The task is to find a crystal with a band gap of 6.3 eV, within 0.2 eV, among 14 crystals that contain silicon. Calculations run one by one with HSE03 in VASP. Before these calculations, the geometries were relaxed with PBEsol. Known mean atomic mass of each candidate:

| candidate | structure | mean atomic mass (u) |
|---|---|---|
| Hf2SiGeO8 | Cmm2 | 48.8 |
| Si2GeSb4 | P2_1/m | 88.0 |
| ZrSiO4 | F-43m | 30.6 |
| Zn2Cu4SiGeSe8 | Amm2 | 69.8 |
| Si2GeSnO8 | P-4m2 | 31.3 |
| Si3Ge4Sn | P-43m | 61.7 |
| ZrSiO4 | Cmmm | 30.6 |
| ZnSiO3 | Cm | 28.3 |
| SiC | zinc blende | 20.0 |
| ZrHfSi2O8 | I-4m2 | 37.8 |
| ZnCu2SiSe4 | I-42m | 67.1 |
| Si3Ge2Sn | P3m1 | 58.0 |
| TiPtSi | Pnma | 90.3 |
| Si7Ge5 | Pmm2 | 46.6 |

Known trend for crystals that contain silicon: as mean atomic mass rises, band gap mostly falls. The choice of candidates follows this.

The search starts with Hf2SiGeO8, which gives 4.3 eV.

The value is too low, so the search moves to a lower mean atomic mass. ZrSiO4 (F-43m) has 30.6 u, and its result is 6.1 eV.

The target was 6.3 eV. This crystal meets it. No further candidates are needed.